### Volume per atom of C (diamond) versus share of C replaced by Ge: search for a target value

The volume per atom of C (diamond) should reach 16.100 Å³, within 2.000 Å³. The share of C replaced by Ge needed for this is found by LDA calculations in GPAW 26.7.0. Runs can be made at 0, 12.5, 50, 87.5 and 100 % and at no other settings.

The run at 50 % comes first and gives 11.719 Å³. The value is too low. With a single run the direction is unclear, so a second run is made at 0 %. It gives 5.490 Å³.

A straight line through the two latest results meets the target near 85 %, so 87.5 % is run next. It gives 19.265 Å³. With the target of 16.100 Å³ falling between the results for the neighbouring settings 50 % and 87.5 %, and neither within tolerance, the search ends without a match. The best available setting is 87.5 %, giving 19.265 Å³. The target would be reached at about 72 % on a straight line between the two.